### Selecting one of the crystals that contain iridium by its degree of spin polarisation near the Fermi level

To find which of 10 crystals that contain iridium has a degree of spin polarisation near the Fermi level of 21 % within 1 %, candidates are calculated one at a time with revTPSS in VASP. All structures used here had previously been relaxed with PBEsol. Below, each candidate is listed with its mean atomic mass, which is known beforehand.

| candidate | structure | mean atomic mass (u) |
|---|---|---|
| Co2RhIr | R-3m | 103 |
| Co3Ir | P-6m2 | 92 |
| Al5CoCuIrRu2 | Pm | 65 |
| Al5CoCuPt2Ir | Pm | 84 |
| MnInNiIr | F-43m | 105 |
| Al5CoNi2CuIr | Pm | 57 |
| Co2RhIr | P3m1 | 103 |
| NiAgIr6 | P-6m2 | 165 |
| AlCoIr2 | P3m1 | 118 |
| Ag2PtIr | P4/mmm | 151 |

The choice is guided by a trend seen in earlier results for crystals that contain iridium: those with a higher mean atomic mass mostly show a higher degree of spin polarisation near the Fermi level.

1. The search starts with Al5CoNi2CuIr, whose degree of spin polarisation near the Fermi level comes out as 2 %.
2. Too low, so AlCoIr2 is tried next, with a higher mean atomic mass of 118 u. Its result is 12 %.
3. To bring the value up, a crystal with a higher mean atomic mass is chosen: Ag2PtIr, at 151 u. It gives 14 %.
4. The result is below the target. The next candidate, NiAgIr6, has a higher mean atomic mass of 165 u and gives 21 %.

That matches the target of 21 %, and the search stops with this crystal.